Searching crystals that contain indium for a target volume per atom

We seek, among 13 crystals that contain indium, a crystal whose volume per atom equals 9.882 Å³ to within 0.800 Å³. Each candidate is computed in turn with PET-OMat-S+D3(BJ) in UPET.

The table below lists the known mean atomic mass of every candidate.

| candidate | structure | mean atomic mass (u) |
|---|---|---|
| In4CuAgAs2Te4 | C222 | 107.58 |
| AlGaInB3P3N3 | P3 | 31.57 |
| InH3O3 | P2_1/c | 23.69 |
| InAgAsI | R3m | 106.13 |
| GaInS2 | P3m1 | 62.17 |
| AlInSe2 | Cm | 74.94 |
| Y3Sc2InN6 | P2/m | 46.29 |
| AlInS3 | R3c | 47.60 |
| AlGaInN3 | P2_1 | 42.26 |
| In4Te3S3 | Cm | 93.83 |
| AlIn3As2P2 | Amm2 | 72.90 |
| In7Sb3As3P | P1 | 101.77 |
| GaInH6N2F6 | Cm | 20.79 |

For crystals that contain indium, earlier results show that a higher mean atomic mass mostly goes with a larger volume per atom. This trend guides the choice of the next candidate.

Starting with AlIn3As2P2 yields 25.489 Å³. A lower mean atomic mass is needed, and GaInH6N2F6 (20.79 u) is calculated next, returning 10.141 Å³. With this, the crystal sought is found after two runs.